Let me now determine at which biaxial strain in the (100) plane the mean nearest-neighbour distance of Nb2AuBiO6 (Pmm2) equals 2.0572 Å to within 0.0010 Å. I calculate it with PET-MAD-S 1.6, running UPET. My calculations are limited to the following settings: -4.5, -3, -1.5 and 0 %.

At 0 % I obtain 2.0744 Å.

Since the value is too high and stretching a crystal usually moves its atoms apart, I shift to -3 %. The result there is 2.0571 Å. This is near enough to 2.0572 Å, and the search is finished.